The target is a mean nearest-neighbour distance of 1.6516 Å for In2PO5 (P-1), within 0.0050 Å. To find the share of In replaced by Al that gives it, runs with r2SCAN in VASP 6.6.1 were made. Calculations can only be run at 0, 25, 50, 75 and 100 %.

The first run, at 25 %, gives 1.6944 Å.

This is above the target, and one run does not show which way to go, so a second run is made at 0 %. It gives 1.7647 Å.

The last two runs, joined by a straight line, point to about 40 %. Taking the nearest setting, 50 %, gives 1.6768 Å.

A straight line through the last two runs reaches the target at about 64 %. The nearest available setting is 75 %, which gives 1.6665 Å.

Moving further in the same direction, to 100 %, yields 1.6529 Å.

That is close enough to 1.6516 Å, so the search stops after five runs.